### The ionisation energy of films that contain oxygen and the search for a target value

Which of 9 films that contain oxygen has an ionisation energy of 4.4 eV, within 0.1 eV? To find out, the ionisation energy is calculated with revPBE in SIESTA for one candidate at a time. For each candidate, the mean nearest-neighbour distance is already known from earlier calculations, and we list it below.

```
candidate,crystal structure,film,mean nearest-neighbour distance (Å)
TiO2(001),rutile,5.9 Å,1.80
YTaO4(100),I-4m2,4.0 Å,1.97
Nb2O5(100),C2/m,19.4 Å,1.87
Ag6SeO2(111),–,"8 Å, Se at the surface",2.18
In2O3(0001),R-3c,4.9 Å,2.08
HfGeO4(10-10),P6_3mc,5.2 Å,1.81
NaBiO2(001),C2/c,9.6 Å,2.25
Ag2O(111),–,"8 Å, O at the surface",2.11
Ag6SO2(111),–,"8 Å, S at the surface",2.17
```

Among films that contain oxygen, a larger mean nearest-neighbour distance mostly goes with a lower ionisation energy, as earlier results show. This tells us which candidates to try first.

The first candidate is Ag6SO2(111). Its ionisation energy is 5.4 eV. Since the value is too high, we choose NaBiO2(001), which has a larger mean nearest-neighbour distance of 2.25 Å. The calculation yields 4.2 eV. The result lies below the target, and we therefore turn to a crystal with a smaller mean nearest-neighbour distance: Ag6SeO2(111), whose mean nearest-neighbour distance is 2.18 Å. It gives 5.2 eV. The outcome of this search is negative. Judging from the values already obtained and from the rule that guided the choice of candidates, the crystal sought would have a mean nearest-neighbour distance somewhere between 2.18 Å and 2.25 Å. Among the candidates not yet tried, there is none in this range. The closest value we obtained was 4.2 eV, for NaBiO2(001).